Among 14 crystals of three elements, we look for a shear modulus of 72.6 GPa within 4.0 GPa. Candidates are run one after another with optB88-vdW in SIESTA.

For each candidate, the volume per atom from earlier calculations is as follows.

```
candidate         structure  volume per atom (Å³)
LiMgSb               P4/nmm                  22.1
LiBiCl4                C2/m                  25.0
ZnGeN2                 R-3m                  10.0
Al3Sb2As              I-4m2                  28.3
ZrHfCl8                  P2                  26.8
Mg3ZnO4                R-3m                   9.7
AlIO                   Pmmn                  20.0
TiMnCo2             Heusler                  12.4
LaGaO3     cubic perovskite                  12.1
Ge2SeS                 R-3m                  22.4
AlBP2                   R3m                  16.6
Y2PN                 P4/mmm                  19.0
NaNbSe2            P6_3/mmc                  20.9
BaLiAs                P-6m2                  27.3
```

Among crystals of three elements, a larger volume per atom has mostly gone with a lower shear modulus in earlier results, and the search uses this as a guide.

1. The first candidate is NaNbSe2, with a shear modulus of 42.6 GPa.
2. With the result too low, we turn to AlBP2, which has a smaller volume per atom (16.6 Å³). Result: 70.8 GPa.

That matches the target of 72.6 GPa, and the search among crystals stops here.